The aim is to find the biaxial strain in the (0001) plane at which the volume per atom of Sc2AlGaO6 (R3) reaches 10.675 Å³, within 0.020 Å³. Calculations with PBE in Quantum ESPRESSO are used to answer this. The choice is limited to 0, +1.2, +2.4 and +3.6 %, because runs were possible only at these settings.

The search begins at +3.6 %, and the result there is 11.008 Å³.

Up to this point the value was too high. It is known that stretching a crystal usually gives it more volume, so the search moved to +1.2 % and obtained 10.688 Å³.

The result lies close enough to 10.675 Å³ to count as a match, and the search stopped here.